**BN (wurtzite): setting the band gap by means of shear strain between [1-100] and [11-20]**

The aim is to find the shear strain between [1-100] and [11-20] at which the band gap of BN (wurtzite) reaches 7.15 eV, within 0.01 eV. This is determined by calculations with HISS in the unnamed code. Runs can be carried out at 0, +1.12, +2.25 and +3.38 % only.

An initial calculation at 0 % yields 7.28 eV. At the extreme setting used first, the computed value is too high. The remaining settings lie on a single side, and +2.25 % is taken next. It gives 7.19 eV. The straight line through the two latest results crosses the target at about +3.3 %. Accordingly, the next run is made at +3.38 %, the closest available setting. It gives 7.15 eV. This result is within the tolerance, and the search ends after three runs.